Matching a target minimum direct gap within crystals of space group R-3m

Which of 9 crystals of space group R-3m has a minimum direct gap of 4.41 eV, within 0.20 eV? The minimum direct gap is calculated with PBE+D3 in SIESTA, one candidate at a time.

The volume per atom of each candidate is known from earlier calculations and is listed below.

\begin{tabular}{lr}
\hline
candidate & volume per atom (Å³) \\
\hline
Bi2SO2 & 19.827 \\
K4ZnP2 & 34.025 \\
LiAgCl2 & 19.243 \\
B6Sb & 10.495 \\
NaBiS2 & 24.260 \\
LiAgF2 & 12.314 \\
InCuO2 & 14.264 \\
NaAlO2 & 9.504 \\
Sb2S3 & 24.595 \\
\hline
\end{tabular}

For crystals of space group R-3m, earlier results suggest that a larger volume per atom usually comes with a smaller minimum direct gap, so the choice follows that trend.

First, Sb2S3 is calculated, with a minimum direct gap of 0.21 eV.

Since the value falls short of the target, we turn to a crystal with a smaller volume per atom, NaAlO2 (9.504 Å³). Its result is 5.00 eV.

Joining the last two results by a straight line gives a volume per atom of about 11.363 Å³ for the target. Among those left, B6Sb is closest, at 10.495 Å³, and it gives 2.50 eV.

The search ends here without a result. According to the results so far and the rule that guided the search, the volume per atom of the wanted crystal should lie in the interval from 9.504 Å³ to 10.495 Å³. No untried candidate has a volume per atom in that interval. The closest value, 5.00 eV, belongs to NaAlO2.